A search is made among 14 crystals of two elements for a shear modulus of 119 GPa, within 3 GPa. One candidate at a time is calculated, with PET-OMat-S in UPET 0.3.1. Known volume per atom of the candidates, from previous calculations:

| candidate | volume per atom (Å³) |
|---|---|
| VAg8 (I4/mmm) | 17.683 |
| Ge3As4 (P-43m) | 24.174 |
| BaHg (CsCl type) | 37.674 |
| TaNb (P4/nmm) | 18.273 |
| Co5Ir3 (Cmm2) | 12.334 |
| Co2Cu (I4/mmm) | 11.184 |
| Li2S (P6_3/mmc) | 15.703 |
| HfW (Cmmm) | 18.414 |
| Si9Sn (Cm) | 21.659 |
| PdSi (P2_13) | 14.515 |
| ScIn3 (Cu3Au type) | 23.517 |
| Nb3P (I-42m) | 16.675 |
| TiZn2 (I4/mmm) | 15.234 |
| Co3Au (Cu3Au type) | 12.660 |

The choice was guided by earlier results for crystals of two elements: where the volume per atom is larger, the shear modulus is mostly lower.

A first calculation, for TiZn2, gives 49 GPa. Too low. Next comes Co5Ir3, whose volume per atom is smaller (12.334 Å³). Result: 118 GPa. This crystal matches the target, so the search is stopped. Total: two runs.